At which biaxial strain in the (001) plane does the volume per atom of In3Ni2Pd (Cmmm) reach 19.016 Å³, within 0.030 Å³? CHGNet 0.3.0 calculations in the chgnet package answer this. Only the settings 0, +1, +2 and +3 % can be computed.

Starting at 0 %, the value is 18.659 Å³.

So far the result is too low. Because stretching a crystal usually gives it more volume, the search moves to +2 %. The result there is 19.007 Å³.

The result lies close enough to 19.016 Å³, within the tolerance, and the search is complete.